## Finding the strain along [010] under uniaxial stress that gives Si3Ge5Sn2 (Imm2) a target mean nearest-neighbour distance

The question is at which strain along [010] under uniaxial stress the mean nearest-neighbour distance of Si3Ge5Sn2 (Imm2) reaches 2.488 Å, within 0.001 Å. I approached it with GFN1-xTB calculations in tblite 0.8.0. Calculations can only be run at the following settings: -1.5, 0, +1.5 and +3 %.

At 0 %, the calculation gives 2.475 Å.

At this point the result is too low. It is known that stretching a crystal usually moves its atoms apart, so the search moves to +1.5 %. This gives 2.482 Å.

Linearly, the target would be reached at about +2.8 %. The nearest setting available is +3 %, and it yields 2.488 Å.

This agrees with 2.488 Å within the tolerance, so no further runs are needed.